Crystals of space group I4_1/amd that contain boron: picking a crystal with the desired formation energy

There are 11 crystals of space group I4_1/amd that contain boron to choose from, and the goal is a formation energy of -0.3694 eV/atom within 0.0900 eV/atom. Candidates are calculated in turn with PBEsol in the unnamed plane-wave code. The mean atomic mass is already known for every candidate and is listed below.

\begin{tabular}{lr}
\hline
candidate & mean atomic mass (u) \\
\hline
WB & 97.3 \\
TaBO4 & 42.6 \\
MoB2 & 39.2 \\
NbB2 & 38.2 \\
TiB2 & 23.2 \\
BSbO4 & 32.8 \\
TaB2 & 67.5 \\
NbBO4 & 28.0 \\
MoB & 53.4 \\
MnB & 32.9 \\
TiB & 29.3 \\
\hline
\end{tabular}

In earlier results for crystals of space group I4_1/amd that contain boron, the mean atomic mass and the formation energy mostly rise together. A higher mean atomic mass therefore points to a higher formation energy, and that guides the choice.

The first candidate is TaB2, with a formation energy of -0.7047 eV/atom.

The last result lies below the target. Going to a higher mean atomic mass, the choice is WB with 97.3 u, giving -0.4297 eV/atom.

That matches the target within the tolerance, so the search stops with this crystal.